## A target mean nearest-neighbour distance among crystals of space group Pmm2

The question is which of 9 crystals of space group Pmm2 has a mean nearest-neighbour distance of 3.05 Å. A tolerance of 0.03 Å is allowed. Each candidate is calculated one at a time with PBEsol in VASP.

Below, each candidate appears with its known mean atomic mass.

```
candidate     mean atomic mass (u)
V2SiSnH2                     41.78
Mg4Te2SeS                    57.93
Cs2Pb2Br3Cl3                102.63
TiTaNbVO8                    41.72
Zr2HfAlN4                    55.49
Mg2ScTa                      68.63
MgZnHg2S4                    77.39
Nb4Zn3In6Si3                 83.81
Nb2CN                        52.96
```

For crystals of space group Pmm2, mean atomic masses and mean nearest-neighbour distances mostly rise together in earlier results. So a higher mean atomic mass points to a larger mean nearest-neighbour distance. The choice follows this rule.

We start with TiTaNbVO8. The result is 1.87 Å.

This is too low. So a crystal with a higher mean atomic mass comes next. That is Nb4Zn3In6Si3, with a mean atomic mass of 83.81 u. It gives 2.73 Å.

A straight line through the last two results puts the target at a mean atomic mass of about 99.47 u. Among those left, Cs2Pb2Br3Cl3 comes nearest, at 102.63 u. It gives 3.03 Å.

This crystal is the one we were looking for. The search ends.